TiS3 (P2_1/m): matching a target density by adjusting the biaxial strain in the (001) plane

For TiS3 (P2_1/m), we look for the biaxial strain in the (001) plane at which the density comes to 3.33 g/cm³ within 0.01 g/cm³. All runs use PBE+D3(BJ) and are done in VASP. Runs can be done at -1.5, -0.75, 0, +0.75 and +1.5 %, but not at any setting in between or beyond.

Our starting point is 0 %, which gives 3.37 g/cm³. The current result is too high. Given that stretching a crystal usually lowers its density, the setting +0.75 % is the sensible next step, and it yields 3.33 g/cm³. This lies within the tolerance, and we stop here after two runs.